The aim is to find, among 13 crystals that contain zirconium, one with a heat capacity at 300 K of 19.6 J/(K·mol of atoms), within 0.3 J/(K·mol of atoms). Candidates are calculated one after another with PET-OMAD-S in UPET. The mean atomic mass of every candidate is known beforehand:

| candidate | mean atomic mass (u) |
|---|---|
| ZrIn3N4 (Pm-3m) | 61.46 |
| ZrS2 (Fd-3m) | 51.78 |
| ZrAg (P4/nmm) | 99.55 |
| Zr2TaC3 (I4/mmm) | 66.57 |
| ZrSiSe (P4/nmm) | 66.09 |
| Zr3NbC4 (Pm-3m) | 51.83 |
| ZrB2 (P6/mmm) | 37.61 |
| ZrHg3 (Cu3Au type) | 173.25 |
| Zr3HfC4 (Pm-3m) | 62.53 |
| ZrTi3N4 (Pm-3m) | 36.36 |
| ZrHf2C3 (I4/mmm) | 80.71 |
| Lu2ZrB6 (R-3m) | 56.22 |
| ZrH2 (I4/mmm) | 31.08 |

Earlier results for crystals that contain zirconium show that those with a higher mean atomic mass mostly have a higher heat capacity at 300 K. This guides the choice of the next candidate. The first candidate is ZrH2. Its heat capacity at 300 K comes out as 10.3 J/(K·mol of atoms). That is too low, so the next candidate has a higher mean atomic mass: ZrAg, with 99.55 u. It gives 24.4 J/(K·mol of atoms). A straight line through the last two results puts the target at a mean atomic mass of about 76.24 u. Of the remaining candidates, ZrHf2C3 comes nearest, with 80.71 u, and gives 19.4 J/(K·mol of atoms). This crystal meets the target, which ends the search after three runs.